We want to find, among 17 crystals of four elements, one with an effective electron mass of 0.74 mₑ give or take 0.05 mₑ. Each candidate is calculated in turn using SIESTA 5.4.2 with PBE.

Each candidate's minimum direct gap is known from previous calculations and is listed below.

```
candidate    structure  minimum direct gap (eV)
ZnPb2Se2S        I-4m2                     1.11
SrLuGaO4          I4mm                     3.67
SrHfAl2O6          R32                     3.69
Sc2GeTe2Se2       Imm2                     0.38
MgZn2CdO4         P3m1                     0.61
Zn3HgSeS3           Pm                     0.81
ZrAl2PbO6          R32                     2.83
Na2MoSnO6          R-3                     2.14
ScAlIn4N6           Cm                     0.91
ZrHgB2O6           R-3                     3.24
ScAlGaN3          P3m1                     2.08
ScZn2Al3O8        R-3m                     3.53
Al2Ga3InN6          Cm                     1.72
MgZnSn2O6           Cm                     1.43
SrZrAl2O6          R32                     3.48
Sr2ZrHfO6         I4/m                     3.80
CsGeI2Br          Pmmm                     1.86
```

Previous results for crystals of four elements show effective electron mass mostly increasing with minimum direct gap, so the candidates are chosen with that in mind.

Our first calculation is for CsGeI2Br, with a result of 0.21 mₑ.

Below target. Going to a larger minimum direct gap, we calculate ZrHgB2O6 (3.24 eV) and get 0.74 mₑ.

Since the value is within the tolerance, this is the crystal the search was meant to find.